This search looks for a crystal among 14 crystals that contain gallium whose effective electron mass comes to 1.205 mₑ, to within 0.050 mₑ. Each is calculated in turn with PBEsol in VASP.

Band gap of the candidates, from earlier calculations:

| candidate | band gap (eV) |
|---|---|
| Zn2GaAgSe4 (I-42m) | 0.686 |
| KGaO2 (P6_3/mmc) | 0.939 |
| Ga3InB2P6 (P-4m2) | 0.325 |
| AlGa5As4P2 (Pmm2) | 1.044 |
| SrGa2Se4 (Cccm) | 1.709 |
| GaB3SbN3 (R3m) | 2.853 |
| Al3GaSbAs3 (Ima2) | 0.474 |
| Na2Ga2SiGe3O12 (P1) | 3.164 |
| Sc3Al3Ga2N8 (Cmm2) | 2.591 |
| Ga3InTl4Se8 (P-42m) | 0.296 |
| LaYGa2O6 (P4/mmm) | 2.994 |
| Sr2TaGaO6 (P4/mcc) | 3.201 |
| NbGaO4 (C2/m) | 3.577 |
| ScAl2GaIn2N6 (Cm) | 1.601 |

Earlier results on crystals that contain gallium show a trend: where band gap is larger, effective electron mass is mostly larger. Candidates are chosen with this in mind.

1. First candidate: Sc3Al3Ga2N8. Effective electron mass: 0.455 mₑ.
2. This lies below the target. A crystal with a larger band gap is tried next: NbGaO4, at 3.577 eV. The result is 1.724 mₑ.
3. A straight line through the last two results puts the target at a band gap of about 3.174 eV. Closest remaining: Na2Ga2SiGe3O12 (3.164 eV), giving 0.348 mₑ.
4. Straight-line estimate for band gap: 3.421 eV. Of the remaining crystals, Sr2TaGaO6 (3.201 eV) comes closest. Result 1.227 mₑ.

Match found after four runs: this is the crystal that was sought.